We have 12 crystals that contain magnesium and want one with a formation energy of -0.70 eV/atom, give or take 0.10 eV/atom. The formation energy is calculated with PBEsol, using VASP, for one crystal at a time.

Before starting, it helps to look at what is already known. The mean nearest-neighbour distance of each candidate has been calculated before and is given below.

| candidate | structure | mean nearest-neighbour distance (Å) |
|---|---|---|
| Mg3HgSe4 | Pm | 2.580 |
| LiMgF3 | Cmcm | 1.973 |
| Mg2Pt | P6_222 | 2.720 |
| Mg5Se2S3 | I-4m2 | 2.486 |
| MgBi2 | Cmcm | 3.129 |
| Mg3Ag | P6_3/mmc | 2.964 |
| MgSn2Sb2 | R-3m | 2.960 |
| MgHfO3 | R32 | 2.044 |
| MgSn3 | Cu3Au type | 3.279 |
| Mg4CuO5 | I4/mmm | 2.091 |
| Mg5PbSe3S3 | Cm | 2.500 |
| Mg2CdC3N6 | C2/m | 1.487 |

We can use what is known about crystals that contain magnesium. In earlier results, those with a larger mean nearest-neighbour distance mostly had a higher formation energy, and we choose the next candidate accordingly.

We begin with MgSn3, which gives -0.08 eV/atom.

The result is above the target, so the next candidate should have a smaller mean nearest-neighbour distance. We take Mg3Ag, whose mean nearest-neighbour distance is 2.964 Å, and get -0.12 eV/atom.

Too high. We therefore choose Mg2Pt, with a smaller mean nearest-neighbour distance of 2.720 Å, and obtain -0.66 eV/atom.

This result agrees with -0.70 eV/atom within the tolerance, and the search ends with this crystal after three runs.